**Adjusting strain along [0001] under uniaxial stress to reach a target mean nearest-neighbour distance in NbMoN2 (P6_3/mmc)**

The aim is to find the strain along [0001] under uniaxial stress that brings the mean nearest-neighbour distance of NbMoN2 (P6_3/mmc) to 2.1853 Å, within a tolerance of 0.0006 Å. The calculations are carried out with MACE-MPA-0 in MACE 0.3.16. Only the settings 0, +0.8, +1.6 and +2.4 % were available for the calculations.

A first calculation was made at 0 %. It gave 2.1770 Å.

It is known that stretching a crystal usually moves its atoms apart. As the present value is too low, the search moved to +0.8 %, which gave 2.1811 Å.

The last two results, joined by a straight line, indicate roughly +1.62 %. At +1.6 %, the closest setting, the result was 2.1853 Å.

The target is thus met within the tolerance, and the search concludes.